### Crystals of three elements: looking for a given shear modulus

Out of 9 crystals of three elements, we want one whose shear modulus comes to 61.00 GPa, with a tolerance of 5.00 GPa. The shear modulus is computed with MACE-MPA-0 in MACE, one candidate after another. We start from the volume per atom of each candidate, which earlier calculations provide. The table shows the values.

```
candidate,structure,volume per atom (Å³)
Mg3AsP,Cmme,22.9
ScInO3,cubic perovskite,13.7
WSiGe,Fmm2,14.4
ZrCdO3,R32,13.9
TiVC,R3m,12.0
TiTeO4,Cmmm,12.6
La2YO2,I4/mmm,28.5
ReW6Mo,P-4m2,16.1
ZrW4C5,P-6m2,10.8
```

We can use a trend from earlier results here. For crystals of three elements, those with a larger volume per atom mostly have a lower shear modulus. For ScInO3, the first crystal we try, the result is 48.43 GPa. To bring the result up, we choose TiTeO4, whose volume per atom of 12.6 Å³ is smaller. Its result is 60.48 GPa. This is the one we were looking for, found after two runs.